Goal: find the biaxial strain in the (001) plane at which BN (zinc blende) has a density of 3.567 g/cm³ within 0.010 g/cm³, using PBEsol calculations in Quantum ESPRESSO 7.5. At settings other than -2, -1, 0, +1 and +2 %, no runs can be done.

The search begins at +2 %, with a result of 3.407 g/cm³. It is known that stretching a crystal usually lowers its density. With the current value too low, that points to 0 %, and the run there gives 3.512 g/cm³. A straight line through the last two runs reaches the target at about -1.0 %. The nearest available setting, -1 %, gives 3.567 g/cm³. This falls within the tolerance, so the search for 3.567 g/cm³ ends with three runs.